# Zn7HgTe8 (Pm): finding the biaxial strain in the (010) plane that gives the wanted volume per atom

Question: at which biaxial strain in the (010) plane does the volume per atom of Zn7HgTe8 (Pm) reach 29.484 Å³, within 0.080 Å³? Calculations with PET-OMat-S+D3(BJ) in UPET 0.3.1 are used to find out. Runs can be done only at -1.5, 0, +1.5 and +3 %.

Run 1, at 0 %, yields 29.005 Å³.

Stretching a crystal usually gives it more volume. With the value too low, that points to +1.5 % as the next setting. Result: 29.526 Å³.

Result accepted: +1.5 % gives 29.526 Å³, close enough to 29.484 Å³, after two runs.